The task is to pick out, from 9 crystals that contain zinc, a crystal whose density is 5.376 g/cm³ within 0.070 g/cm³. Each candidate is calculated in turn with PBE+U, using the unnamed code. The table below gives the known mean atomic mass of each candidate.

| candidate | structure | mean atomic mass (u) |
|---|---|---|
| Zn2TeSe | P-4m2 | 84 |
| InGaZnO4 | Imma | 45 |
| Zn2AlGa2InO8 | C2/m | 39 |
| Mg7ZnO8 | Cmmm | 23 |
| Li2ZnSeO | P4/mmm | 35 |
| ZnTe | zinc blende | 96 |
| Zn4Te3Se | P-43m | 90 |
| CaZnC2O6 | R-3 | 23 |
| Mg7ZnSe8 | Cmmm | 54 |

Among crystals that contain zinc, a higher mean atomic mass has mostly gone with a higher density in earlier results. That helped decide which candidate to try.

1. First came Mg7ZnO8. Its density came out at 3.892 g/cm³.
2. Too low, so the search moved to a higher mean atomic mass. The next candidate, Mg7ZnSe8 with 54 u, gave 4.342 g/cm³.
3. The result lies below the target. The next candidate was Zn2TeSe, with a higher mean atomic mass of 84 u, and it gave 5.246 g/cm³.
4. The linear estimate from the last two results is a mean atomic mass of about 88 u. The remaining candidate nearest to that is Zn4Te3Se, at 90 u, and it gave 5.324 g/cm³.

Since that is close enough to 5.376 g/cm³, this crystal is the one the search was meant to find, and the search ends after four runs.